Finding the pressure that gives Cu6SeS5 (P3m1) the wanted volume per atom

What we want is the pressure at which Cu6SeS5 (P3m1) has a volume per atom of 16.645 Å³, give or take 0.050 Å³. To find it, we run PET-OMat-S calculations in UPET. Our options for the calculation are 0, 1.5, 3 and 4.5 GPa. Any answer has to be one of these.

We start at 1.5 GPa and get 17.232 Å³.
So far the result is too high. We know that pressure lowers the volume per atom. That points us to 3 GPa, which comes out at 16.928 Å³.
From a linear estimate based on the last two runs, the target should be near 4.4 GPa, so the next run is at 4.5 GPa, the nearest available, giving 16.639 Å³.
This one meets the target, since 4.5 GPa gives 16.639 Å³, and we needed three runs to get there.